Our task is to find, among 14 crystals that contain aluminium, a crystal whose shear modulus is 84.6 GPa, within 3.0 GPa. We use PET-OMAD-S in UPET and calculate one candidate after another.

The table below lists the formation energy for each candidate, taken from earlier calculations.

| candidate | formation energy (eV/atom) |
|---|---|
| Al4InSb5 (R3m) | -0.101 |
| Zr5Al2C3 (R-3m) | -0.774 |
| TiNbAl6 (C2/m) | -0.413 |
| SrAl2P2 (P6_3/mmc) | -0.727 |
| Ga3AlN4 (Pm) | -0.830 |
| Al2Ga5Sb3As4 (R3m) | -0.217 |
| AlIn7N8 (Pm) | -0.168 |
| Al2GaPN2 (Cm) | -0.780 |
| Al4Sb3As (P-43m) | -0.179 |
| Al5SbAs2P2 (I-4m2) | -0.395 |
| Hf4AlC3 (P6_3/mmc) | -0.882 |
| Al3CuPt (P3m1) | -0.594 |
| TiAlAgRu (F-43m) | -0.345 |
| Al2PN (Pmn2_1) | -0.783 |

For crystals that contain aluminium, a higher formation energy mostly goes with a lower shear modulus, as earlier results show. That helps us decide which candidate to try. Our first candidate, SrAl2P2, gives 45.0 GPa. To bring the value up, we go to a crystal with a lower formation energy: Hf4AlC3, at -0.882 eV/atom. This gives 111.2 GPa. Following a straight line through the two latest results, we want a formation energy near -0.820 eV/atom. Ga3AlN4, with -0.830 eV/atom, is the closest one left. It gives 103.8 GPa. If we draw a straight line through the last two results, the target falls at a formation energy of about -0.695 eV/atom. The closest remaining candidate is Zr5Al2C3 (-0.774 eV/atom), which gives 84.0 GPa. This crystal matches the target of 84.6 GPa, so we are done after four runs.